The aim was to identify, among 12 crystals of four elements, a crystal whose band gap is 1.9 eV to within 0.1 eV, with each candidate calculated in turn by TASK in VASP 6.6.1. Structural relaxation preceded these calculations and was done with PBEsol. Each candidate's mean atomic mass, known in advance, is listed below.

| candidate | mean atomic mass (u) |
|---|---|
| K3NaH4S4 (P1) | 22.7 |
| GaAuHg2Te4 (I-4) | 147.3 |
| GdBi2ClO4 (P4/mmm) | 84.3 |
| Al3In2As4P (Imm2) | 64.1 |
| GaInHgTe4 (I-4) | 127.9 |
| GaInSbAs (P2) | 95.3 |
| BaSrTi2O6 (Pmm2) | 41.7 |
| Ca2MgHg3O6 (C2/m) | 66.9 |
| MgGaInTe4 (I-4) | 102.7 |
| AlGaSbAs (Pmm2) | 73.3 |
| GaInCdTe4 (I-4) | 115.3 |
| Hg5Te2Se2S (R3m) | 144.8 |

For crystals of four elements, earlier results indicate that the band gap is mostly smaller where the mean atomic mass is higher. We use this to guide the choice. For the first candidate, Al3In2As4P, the calculation gives 2.3 eV. As the result is too high, Ca2MgHg3O6 was taken next because of its higher mean atomic mass, 66.9 u, and it gives 3.3 eV. Contrary to the rule of thumb, the result for Ca2MgHg3O6 moved away from the target, which shows that the mean atomic mass alone does not determine the outcome. Being too high, this led us to a candidate with a higher mean atomic mass, namely MgGaInTe4 (102.7 u), for which the calculation gives 2.0 eV. This matches the target of 1.9 eV within the tolerance, so this crystal is the one in question.